The question is which of 8 crystals that contain germanium has a band gap of 5.58 eV, within 0.20 eV. I calculated the band gap with HSE06@PBE in GPAW, one candidate at a time. Structural relaxation was done separately, with PBE, before any of these values were calculated.

Here are the candidates with their known mean atomic mass:

```
candidate         mean atomic mass (u)
ZrGeO4 (I4_1/a)                     38
BaGeO3 (R32)                        52
YTaGe2O8 (I-4m2)                    45
Zr3Ge3N8 (Imm2)                     43
Ge3Te2S (P-3m1)                     84
Si3Ge2 (C2/m)                       46
HfSi3GeSnN8 (Pm)                    40
SiGeSn2O8 (P2/m)                    39
```

Earlier results for crystals that contain germanium show that a higher mean atomic mass mostly goes with a smaller band gap, so that's a useful guide for picking the next candidate.

The first candidate is BaGeO3, and its band gap comes out at 2.05 eV.

That's below the target. Next is ZrGeO4, whose mean atomic mass is lower at 38 u, and it gives 5.77 eV.

This crystal fits 5.58 eV, which means the search is over after two runs.